### Reaching a target band gap in ZnSnO3 (R32) by varying the biaxial strain in the (0001) plane

The question addressed by these PBEsol+D3 calculations in SIESTA is at which biaxial strain in the (0001) plane the band gap of ZnSnO3 (R32) equals 0.90 eV, within a tolerance of 0.01 eV. Only the settings -2, -1, 0, +1 and +2 % were available for the runs.

At 0 %, the first calculation gives a value of 0.98 eV. This is too high, and a single run does not show which direction to go, so a second run is made at +2 %. It gives 0.82 eV. From the last two runs, a linear estimate puts the target at about +1.0 %. The closest setting available is +1 %, and there the result is 0.90 eV. The result lies within the tolerance, and the search is complete after three runs.